Dependence of the density of NaCl (rock salt) on the biaxial strain in the (001) plane and choice of a working point

The question here is which biaxial strain in the (001) plane gives NaCl (rock salt) a density of 2.14 g/cm³, to within 0.01 g/cm³. Calculations with PBEsol, run in GPAW, are used to answer it. Calculations are available only at the following settings: -2.4, -1.2, 0, +1.2 and +2.4 %.

Starting at 0 %, the result is 2.22 g/cm³. The value so far is too high. Since stretching a crystal usually lowers its density, the next run moves to +2.4 %, which gives 2.14 g/cm³. With this the target of 2.14 g/cm³ is met within the tolerance, and the search is complete.